Volume per atom of MnWMoB2 (Cmmm) as a function of biaxial strain in the (001) plane

The search described here concerns the biaxial strain in the (001) plane at which the volume per atom of MnWMoB2 (Cmmm) attains 10.39 Å³, allowing a deviation of 0.01 Å³. It relies on calculations with PET-OMat-S, run in UPET. Results can be obtained at -2.25, -1.5, -0.75 and 0 %, and at no other settings.

At 0 %, the first run produces a value of 10.58 Å³.

It is known that stretching a crystal usually gives it more volume. As the value at this stage is too high, the search proceeds to -1.5 %, which gives 10.44 Å³.

The last two runs, joined by a straight line, indicate the target at roughly -2.04 %. The closest setting that can be used is -2.25 %, where the result is 10.38 Å³.

With this result the target of 10.39 Å³ is met within the tolerance, and the search is complete.